The aim is to find which of 10 crystals that contain silicon has a bulk modulus of 188.2 GPa, within 5.0 GPa. The bulk modulus is calculated with PET-MAD-S 1.6 in UPET, one candidate at a time. The following table summarizes the volume per atom of the candidates, as obtained in earlier calculations.

```
candidate          volume per atom (Å³)
LaSiGe (I-4m2)                     22.4
SiGe4SnPb2 (Amm2)                  28.4
SiPbC2 (I-42d)                     13.9
RuWSi4 (C2/m)                      13.2
TiSi (Pnma)                        14.8
TiSiC2 (P-4m2)                     11.7
ZrHfSiGe (Pmn2_1)                  17.9
Hf5TiSi4 (P4/m)                    17.5
Ta2SiGe2PbC2 (P2)                  19.0
Si3Ge5Sn2 (I-4m2)                  24.1
```

In earlier results for crystals that contain silicon, those with a larger volume per atom mostly had a lower bulk modulus. The search relies on this trend when choosing candidates.

The search begins with ZrHfSiGe, and the calculation gives 128.3 GPa. The result lies below the target, so the search turns to TiSiC2, whose volume per atom of 11.7 Å³ is smaller. Its calculated value is 189.5 GPa. That result is within the tolerance, so this is the crystal that was sought.